### Finding the pressure that gives TiO2 (P4_2/mnm) the wanted maximum zone-centre phonon frequency without LO shift

Using VASP with PBE, I searched for the pressure at which the maximum zone-centre phonon frequency without LO shift of TiO2 (P4_2/mnm) comes to 803 cm⁻¹, within 3 cm⁻¹. The runs are limited to the following settings: 0, 3, 6 and 12 GPa.

The first calculation, at 0 GPa, gives 769 cm⁻¹. First run: an extreme setting, and the value is too low. There is nothing further out in that direction, so the search moves the other way. 6 GPa gives 802 cm⁻¹. That meets the target of 803 cm⁻¹ within the tolerance. The search is finished.